Finding the share of Te replaced by S that gives SrTe (rock salt) a chosen band gap

The question here is at which share of Te replaced by S the band gap of SrTe (rock salt) reaches 1.660 eV, within 0.030 eV. We answer it with PBEsol+D3(BJ) calculations in GPAW. The list of possible settings is short: 0, 25, 50, 75 and 100 %. Nothing outside that list can be run.

The first run is at 100 %, and it gives 2.241 eV.

Since the first run sat at one end of the range and its value was already too high, there is only one direction left to go. So we move to 50 %, which gives 1.667 eV. That is within the tolerance of the target, so the search ends here.